Goal: a maximum gap near the Fermi level of 3.984 eV, within 0.100 eV. Candidates: 12 beryllium-doped crystals. Method: PBEsol in the unnamed plane-wave code, one candidate per run. The table below gives the distance to the site's neighbours for each candidate. The values come from earlier calculations.

| candidate | crystal structure | defect | mean distance to neighbours (Å) |
|---|---|---|---|
| LiO | P6_3/mmc | Be-doped, cell of 32 atoms | 1.90 |
| Al5Ga2Sb2As5 | R3m | Be-doped, cell of 42 atoms | 2.35 |
| CdS | zinc blende | Be-doped, cell of 32 atoms | 2.15 |
| GaSb | zinc blende | Be-doped, cell of 32 atoms | 2.45 |
| MgO2 | Pa-3 | Be-doped, cell of 48 atoms | 1.90 |
| GaP | zinc blende | Be-doped, cell of 32 atoms | 2.18 |
| Al4Ga2As3P3 | P3m1 | Be-doped, cell of 48 atoms | 2.23 |
| MgSiP2 | I-42d | Be-doped, cell of 40 atoms | 2.26 |
| GaN | wurtzite | Be-doped, cell of 36 atoms | 1.81 |
| AlGa3SbAsP2 | Aem2 | Be-doped, cell of 32 atoms | 2.24 |
| GaCuSe2 | I-42d | Be-doped, cell of 40 atoms | 2.25 |
| GaBO3 | R-3c | Be-doped, cell of 40 atoms | 1.52 |

Among beryllium-doped crystals, earlier results link distance to the site's neighbours and maximum gap near the Fermi level. A larger distance to the site's neighbours mostly means a smaller maximum gap near the Fermi level. We pick candidates on that basis. The first candidate is Be-doped LiO. Its maximum gap near the Fermi level comes out as 1.960 eV. The result is below the target. We pick a crystal with a smaller distance to the site's neighbours. This is Be-doped GaBO3, at 1.52 Å. It gives 3.955 eV. The result meets 3.984 eV. This is the crystal we sought, found after two runs.